Sought is a crystal among 12 crystals of space group Pm that contain arsenic whose shear modulus lies within 0.90 GPa of 40.37 GPa. Calculations use PET-MAD-S 1.6 in UPET 0.3.1, one candidate after another.

For each candidate, earlier calculations provide the formation energy:

| candidate | formation energy (eV/atom) |
|---|---|
| Al7Ga2InSb6As4 | -0.347 |
| GaAs2N3 | 0.229 |
| AlGaIn2SbAs3 | -0.351 |
| Ga2In2SbAs2P | -0.333 |
| Al3InAs2N2 | -0.549 |
| Ta4Nb4As3P5 | -0.931 |
| Ga4In6Sb3AsP6 | -0.301 |
| Al4Ga2In2As5N3 | -0.411 |
| Al5InSbAs5 | -0.491 |
| Al5InAs6 | -0.567 |
| In3B5As8 | 0.172 |
| GaIn5Sb3As3 | -0.278 |

Since earlier results for crystals of space group Pm that contain arsenic mostly pair a higher formation energy with a lower shear modulus, this trend directs the search.

First comes AlGaIn2SbAs3. Its shear modulus is 29.36 GPa. Too low. Next is Al3InAs2N2, chosen for its lower formation energy of -0.549 eV/atom, and it gives 48.60 GPa. From the last two results, a linear estimate points to a formation energy of about -0.464 eV/atom. Of the remaining crystals, Al5InSbAs5, at -0.491 eV/atom, is nearest. It gives 34.36 GPa. Result: no crystal found. From the results so far and the rule that guided the search, the wanted crystal should have a formation energy between -0.549 eV/atom and -0.491 eV/atom, yet none of the untried candidates falls in that range. The closest result was that of Al5InSbAs5, with 34.36 GPa.